# Tuning the mean nearest-neighbour distance of Si (diamond) through the share of Si replaced by Ge

This section asks which share of Si replaced by Ge gives Si (diamond) a mean nearest-neighbour distance of 2.3612 Å, within 0.0030 Å. Each run is a Tersoff calculation in LAMMPS. Runs are only possible at the following settings: 0, 12.5, 50 and 75 %.

The search begins at 50 %, with a result of 2.3996 Å. This is too high, and a single run does not show which way to go, so a second run follows at 0 %. It gives 2.3522 Å. A linear estimate through the two most recent results points to about 9 %. At 12.5 %, the nearest setting available, we get 2.3594 Å. Since this lies within the tolerance, no further runs are needed.

For reference, every run described above is collected in the following table, in the order it was carried out.

\begin{tabular}{lr}
\hline
share replaced (\%) & mean nearest-neighbour distance (Å) \\
\hline
50 & 2.3996 \\
0 & 2.3522 \\
12.5 & 2.3594 \\
\hline
\end{tabular}